The maximum zone-centre phonon frequency without LO shift of NiSi2 (fluorite) is to be brought to 373 cm⁻¹, within 2 cm⁻¹, by choosing the strain along [001] under uniaxial stress. r2SCAN calculations in the unnamed code are used. The possible settings are -3, -2, -1 and 0 %. Values between them were not calculated.

The first run, at -1 %, gives 346 cm⁻¹. This lies below the target. To find the direction, a run at -3 % follows. It yields 373 cm⁻¹. The search ends at -3 %. The value there is 373 cm⁻¹, which meets the target.